### Search among crystals of space group Pmm2 for a target maximum zone-centre phonon frequency without LO shift

We searched 11 crystals of space group Pmm2 for one with a maximum zone-centre phonon frequency without LO shift of 413.37 cm⁻¹ (within 20.00 cm⁻¹). Candidates were calculated one after another with PET-MAD-S 1.6 in UPET.

Each candidate's mean atomic mass was available before the search:

\begin{tabular}{lr}
\hline
candidate & mean atomic mass (u) \\
\hline
TiTaNb2Si4 & 65.87 \\
TaNb3Bi4 & 161.95 \\
GaIn3Sb3P & 101.30 \\
GeSnTeSe & 99.48 \\
GaIn2AuP4 & 77.53 \\
Sr2Li2AsP & 49.17 \\
Ba2HfTiSe6 & 97.48 \\
Si3Ge2PbC2 & 57.59 \\
AlGaBiSb & 106.86 \\
Ti2V2CN3 & 31.46 \\
Zr3Ag3Hg2 & 124.81 \\
\hline
\end{tabular}

Among crystals of space group Pmm2, a higher mean atomic mass had mostly gone with a lower maximum zone-centre phonon frequency without LO shift in earlier results, and we chose candidates accordingly.

1. First calculated was Si3Ge2PbC2, with a maximum zone-centre phonon frequency without LO shift of 945.05 cm⁻¹.
2. Too high. The next candidate, TaNb3Bi4, had a higher mean atomic mass of 161.95 u and came out at 227.66 cm⁻¹.
3. Joining the last two results by a straight line gave a mean atomic mass of about 134.93 u. We took Zr3Ag3Hg2, the nearest remaining candidate at 124.81 u, and got 190.76 cm⁻¹.
4. The result for Zr3Ag3Hg2 moved away from the target, against the rule of thumb, so the mean atomic mass was not all that counted. The search went on. Since the result was too low, we chose GeSnTeSe, with a lower mean atomic mass (99.48 u). Its result was 169.78 cm⁻¹.
5. GeSnTeSe did not follow the rule of thumb: its result lay further from the target. The mean atomic mass was not all that mattered, so we kept going. Since the result was too low, we chose TiTaNb2Si4, with a lower mean atomic mass (65.87 u). Its result was 419.48 cm⁻¹.

It was within the tolerance, so this crystal was the one sought and the search stopped.